# Identification of a crystal with a given ionisation energy among films that contain antimony

This section searches 9 films that contain antimony for an ionisation energy of 5.11 eV within 0.02 eV, calculating one candidate at a time with rSCAN in GPAW. The structures used here are those obtained earlier by relaxation with PBE.

From earlier calculations, the band gap of the candidates is as follows.

```
candidate         crystal structure                     film  band gap (eV)
Al3SbAsP(11-20)                P3m1                    8.2 Å          1.179
AlGa2SbP2(11-20)               P3m1                    8.1 Å          1.209
GaAlSb2(11-20)                  R3m                   11.0 Å          0.819
Ga3Sb2As(110)                     –  13 Å, As at the surface          0.629
CaGa2Sb2(11-20)                R-3m                    4.4 Å          1.023
GaSb(110)                         –  13 Å, Sb at the surface          0.635
AlGaSbP(11-20)                  R3m                    8.3 Å          1.221
AlB2SbP2(11-20)                P3m1                    7.2 Å          0.519
AlSb(110)               zinc blende                   17.6 Å          0.934
```

In earlier results for films that contain antimony, the band gap and the ionisation energy mostly rise together, a larger band gap corresponding to a higher ionisation energy. This trend directs the search.

For GaAlSb2(11-20), the first candidate, the calculation gives 4.96 eV. Too low a result calls for a larger band gap. The candidate AlSb(110), at 0.934 eV, gives 5.12 eV. This is the crystal that was looked for, and the search stops here.